Goal: find which of 15 crystals that contain oxygen has a band gap of 3.0 eV, within 0.1 eV. We calculate the band gap one candidate at a time with PBEsol in VASP. The formation energies of the candidates come from earlier calculations and are listed below.

```
candidate     structure  formation energy (eV/atom)
SrMoO3           I4/mcm                      -2.538
Sc3Ge2N3O4        I-4m2                      -1.668
Zr2HfSiO8            Pm                      -3.250
HfTiGe2O8          C222                      -2.523
SrZnRuO4           I4mm                      -1.474
Ca2HfGeO6        P4/mmm                      -2.831
SrCeO3             P3m1                      -3.198
NaLiNb2O6          C2/c                      -2.603
KNaHf4Bi2O12       Pmm2                      -2.773
CdCoO2           P4/mmm                      -0.623
KNb2BiO6         P4/mmm                      -2.117
KRu2BiO6         P4/mmm                      -1.193
MnAl3O6              R3                      -2.725
NbNO               C2/m                      -1.844
MgHfTiO5           Amm2                      -3.255
```

The choice follows a trend from earlier results: in crystals that contain oxygen, the formation energy and band gap mostly move in opposite directions, so a higher formation energy points to a smaller band gap.

NbNO goes first, with a band gap of 1.7 eV. The result lies below the target. Next is SrMoO3, whose formation energy is lower (-2.538 eV/atom), and it yields 0.0 eV. Against expectation, SrMoO3 takes us further from the target. Clearly the formation energy is not the only factor. We carry on. We need a higher value and turn to MgHfTiO5, with a lower formation energy of -3.255 eV/atom. It returns 3.1 eV. That settles it. This crystal is the one sought, found after three runs.